This memo records a search for the pressure at which GaP (zinc blende) has a width of the top valence band of 4.51 eV, within 0.05 eV, using r2SCAN in the unnamed plane-wave code. Only the settings -2, -1, 0, 0.9, 2.1, 4.5, 15 and 22.5 GPa can be run.

The first run, at 0 GPa, gives 3.54 eV.

Too low. To establish the direction, the next run is at 2.1 GPa, which gives 3.65 eV.

By a linear estimate, the target lies at about 18.52 GPa. Running at the nearest available setting, 15 GPa, gives 4.24 eV.

Drawing a straight line through the last two points puts the target near 20.90 GPa. The run at 22.5 GPa, the closest available setting, gives 4.52 eV.

The result meets the target of 4.51 eV within tolerance. The search ends after four runs.

The following table records each run described above, in the order performed.

```
pressure (GPa),top valence band width (eV)
0,3.54
2.1,3.65
15,4.24
22.5,4.52
```